## Biaxial strain in the (0001) plane as a handle on the minimum direct gap of CdSnF6 (R-3)

The question here is which biaxial strain in the (0001) plane brings the minimum direct gap of CdSnF6 (R-3) to 3.86 eV, with a tolerance of 0.01 eV. The runs were done with PBE in the unnamed code. The set of possible settings is limited to 0, +1.5, +3 and +4.5 %.

The search begins with a run at 0 %, which gives 3.91 eV. Starting from an extreme setting gave a value that is too high. That leaves settings on one side only, and the next run, with +1.5 %, gives 3.89 eV. Still short of the target, so we move on to +3 %, which gives 3.86 eV. That is close enough to the target of 3.86 eV, and the search stops.